The question: which of 15 crystals of four elements has a mean nearest-neighbour distance of 2.99 Å, within 0.04 Å? The mean nearest-neighbour distance is calculated with PBE in GPAW, for one candidate at a time. The known values of mean atomic mass for the candidates are as follows.

```
candidate           mean atomic mass (u)
GeSnTeSe (P4/mmm)                   99.5
YScAlN3 (P3m1)                      33.8
Ga4Sb2AsP (P3m1)                    78.5
HfTiPb2O6 (Imm2)                    73.7
Ni3PtSiGe3 (Pm)                     77.1
BaSrZr2O6 (I-42m)                   50.3
Li3Be4AgP4 (I4mm)                   24.1
TiSiN2O (Cc)                        24.0
Ca2TiSnO6 (P4/mmm)                  34.3
CaAlAgAs2 (Pmmm)                    65.0
AlGeAsSe (P4/mmm)                   63.4
CaSn2PbO6 (Amm2)                    58.1
InAuPd3Sn (P3m1)                   125.0
Tl2SnPbI6 (P4/mmm)                 149.6
ZrHf2TiN4 (Cm)                      69.0
```

In crystals of four elements, mean atomic mass and mean nearest-neighbour distance mostly move together. Those with a higher mean atomic mass tend to have a larger mean nearest-neighbour distance. We choose with this in mind. Start with YScAlN3. The calculated mean nearest-neighbour distance is 2.23 Å. The result is below the target. We move to GeSnTeSe, with a higher mean atomic mass of 99.5 u. Its result is 3.01 Å. This is the crystal we were looking for.